Task: tune the share of Ge replaced by As until Ge (Pm-3m) has a bulk modulus of 86.7 GPa, within 0.5 GPa. All runs are PBEsol in VASP. The available settings are limited to 0, 50, 75 and 100 %, and the answer must be sought among these.

Starting point 0 %, result 79.0 GPa. Since the first run already used an extreme setting and its value was too low, the search can only move one way. 75 % is next and gives 86.8 GPa. This falls within the tolerance of the target, and the search ends after two runs.